Target: a density of 6.295 g/cm³ for ScInN2 (P4/mmm), within 0.004 g/cm³. Setting: strain along [001] under uniaxial stress. Method: PBE in VASP. Calculations are available only at -1.5, -0.75, 0, +0.75 and +1.5 %.

We start at 0 %. This gives 6.317 g/cm³.

The current result is too high. It is known that stretching a crystal usually lowers its density. The search therefore moves to +0.75 %, which gives 6.296 g/cm³. The tolerance is met, and the search ends here.